## Exercise: adjusting the biaxial strain in the (0001) plane to set the volume per atom of GaIn3Se2S2 (P3m1)

At what biaxial strain in the (0001) plane does the volume per atom of GaIn3Se2S2 (P3m1) reach 25.47 Å³, to within 0.10 Å³? We answer this with calculations using PBE+D3(BJ) in VASP 6.6.1. The runs are restricted to -3, -1.5, 0, +1.5 and +3 %, and no other settings can be used.

The first calculation is made at 0 % and gives 26.64 Å³. The value so far is too high. Since stretching a crystal usually gives it more volume, the next setting should be -1.5 %, which gives 26.08 Å³. A straight line through the last two runs reaches the target at about -3.1 %. The nearest available setting is -3 %, which gives 25.51 Å³. This meets the target: at -3 %, the result is 25.51 Å³. The search took three runs.